We want the density of Sc2GaN3 (Immm) to be 5.6 g/cm³, give or take 0.1 g/cm³. The setting we change is the pressure. Each run is a PBE calculation in VASP. The calculations can be done at 0, 5, 10 and 20 GPa. No other settings are available.

First run: at 0 GPa, we get 5.1 g/cm³. The last value was too low. Since pressure raises the density, the right move is toward 10 GPa. The result there is 5.3 g/cm³. The linear estimate from the last two runs is about 25.0 GPa. The nearest setting is 20 GPa. There we get 5.5 g/cm³. The search ends here, after three runs, since this result meets the target within the tolerance.

The table below lists all of these runs, in the order they were made.

| pressure (GPa) | density (g/cm³) |
|---|---|
| 0 | 5.1 |
| 10 | 5.3 |
| 20 | 5.5 |